WSi2 (I4/mmm): share of Si replaced by As for a specified density of states near the Fermi level

The share of Si replaced by As that brings the density of states near the Fermi level of WSi2 (I4/mmm) to 0.273 states/eV per atom ± 0.007 states/eV per atom is sought, using PBEsol in GPAW. All structures had been relaxed with PBE before these calculations. Runs are possible only at 0, 5.56, 10 and 25 %.

A first calculation at 10 % yields 0.206 states/eV per atom. Below target, direction unknown. Next run at 25 %: 0.271 states/eV per atom. The result lies within the tolerance, and no further runs are needed.